**Finding the share of Se replaced by S that gives TaNbTe2Se2 (single layer) the wanted mean nearest-neighbour distance**

Question: at which share of Se replaced by S does TaNbTe2Se2 (single layer) reach a mean nearest-neighbour distance of 2.586 Å, to within 0.005 Å? The answer comes from PET-OMAD-S calculations run in UPET. Runs exist for 0, 25, 50, 75 and 100 % and for no other settings.

Starting at 100 %, we get 2.555 Å. At the end of the range, the first run gave a value that is too low. That leaves settings on one side only. Next is 50 %, which gives 2.575 Å. The last two points, joined by a straight line, hit the target at about 23 %. At 25 %, the nearest setting on offer, the result is 2.600 Å. The results for 25 % and 50 % bracket the target of 2.586 Å, and there is no setting between them. Neither is within the tolerance, so the search stops without a match. The nearest result is 2.575 Å, from 50 %. Connecting the two results by a straight line, the target is met at about 39 %.

Below is every run from this entry, sorted by when it was made.

| share replaced (%) | mean nearest-neighbour distance (Å) |
|---|---|
| 100 | 2.555 |
| 50 | 2.575 |
| 25 | 2.600 |